**Target density of states near the Fermi level: a search among crystals of three elements**

Among 9 crystals of three elements, we look for one whose density of states near the Fermi level lies within 0.020 states/eV per atom of 0.391 states/eV per atom. The calculations use VASP at the optB88-vdW level, one candidate at a time. The crystal structures were relaxed beforehand with LDA. The table below gives the known mean atomic mass of every candidate.

```json
[
  {"candidate": "NiAuSn8 (C222)", "mean atomic mass (u)": 121},
  {"candidate": "AgAu2Sn (P-6m2)", "mean atomic mass (u)": 155},
  {"candidate": "Ni4Si3Ge (Pm)", "mean atomic mass (u)": 49},
  {"candidate": "SiPb2C (R3m)", "mean atomic mass (u)": 114},
  {"candidate": "SiSn2C (R3m)", "mean atomic mass (u)": 69},
  {"candidate": "Si3Ge4Sn (P3m1)", "mean atomic mass (u)": 62},
  {"candidate": "SiGe2C (R3m)", "mean atomic mass (u)": 46},
  {"candidate": "SnPbBi2 (R3m)", "mean atomic mass (u)": 186},
  {"candidate": "SnPbSb2 (R3m)", "mean atomic mass (u)": 142}
]
```

The choice of candidate is guided by earlier results for crystals of three elements: in these, the mean atomic mass and density of states near the Fermi level mostly rise together, so a higher mean atomic mass points to a higher density of states near the Fermi level.

The search starts with SnPbBi2. Its density of states near the Fermi level comes out at 0.537 states/eV per atom. The result lies above the target. We therefore move to a lower mean atomic mass and try SnPbSb2 (142 u), which gives 0.524 states/eV per atom. As the value exceeds the target, a crystal with a lower mean atomic mass is chosen next. This is SiPb2C, at 114 u, and the result is 0.317 states/eV per atom. From the last two results, a linear estimate places the target at about 124 u in mean atomic mass. Among those left, NiAuSn8 is nearest, with 121 u, and returns 0.381 states/eV per atom. With this result inside the tolerance, the crystal sought has been found.